This search addresses the biaxial strain in the (0001) plane at which W4Se5S3 (P3m1) attains a density of 8.78 g/cm³ (tolerance 0.03 g/cm³), using UPET at the PET-MAD-S 1.6+D3(BJ) level. The accessible settings were limited to -2, -1, 0, +1 and +2 %, and no intermediate values were considered.

At 0 %, a value of 8.64 g/cm³ is obtained. The value obtained so far was too low. Since stretching a crystal usually lowers its density, the search was moved to -2 %, where 8.91 g/cm³ was obtained. A linear estimate from the last two runs places the target near -1.0 %, so the closest available setting, -1 %, is used next and yields 8.78 g/cm³. The result falls within the tolerance, and the search was terminated at this point.

Every run is reported in the table below in the order in which it was made.

```
strain (%)	density (g/cm³)
0	8.64
-2	8.91
-1	8.78
```